### Screening crystals that contain hafnium for a target density

This page tracks a search through 12 crystals that contain hafnium for a density of 8.77 g/cm³ within 0.30 g/cm³, with each candidate calculated separately in SIESTA 5.4.2 at the PBE level.

For guidance, the table below gives the known mean atomic mass of each candidate.

```
candidate      structure  mean atomic mass (u)
Hf3Nb3CN5           P2/m                 74.69
Hf5TiC2N4          P-3m1                 85.03
ZrHf3Al12           Amm2                 59.40
Hf2Ti4SiGeO16       I222                 37.71
HfMoP2              Imm2                 84.10
ZrHfCr2W2           Imm2                123.56
Sr4ZrHf3O12         P4/m                 58.46
ZrHf2TiO8           Cmm2                 52.01
HfTiCN            P4/mmm                 63.09
ZrHf2TiSe8          C222                 93.99
ZrHfGe2             Pmmm                103.74
HfSnPbC             P3m1                129.10
```

Earlier results for crystals that contain hafnium show that those with a higher mean atomic mass mostly have a higher density, and this guides which candidate to try next. Starting with Sr4ZrHf3O12, the density is 6.93 g/cm³. Below target. A candidate with a higher mean atomic mass is taken: HfMoP2, mean atomic mass = 84.10 u, giving 8.59 g/cm³. Since the result agrees with the target value, 8.77 g/cm³, within the tolerance, this is the crystal we wanted.